The question is at which biaxial strain in the (010) plane the density of CoPtSi2 (P2_1) reaches 9.879 g/cm³, within 0.007 g/cm³. I approached it with PBE calculations in VASP 6.6.1. It should be said that the calculations are restricted to 0, +0.75, +1.5 and +2.25 %.

At 0 %, the calculation gives 10.028 g/cm³.
Because stretching a crystal usually lowers its density, and the current value is too high, the appropriate next step is +0.75 %. The run there gives 9.978 g/cm³.
A straight line through the last two runs reaches the target at about +2.23 %. The nearest available setting is +2.25 %, which gave 9.883 g/cm³.
That is close enough to the target of 9.879 g/cm³, and the search concludes after three runs.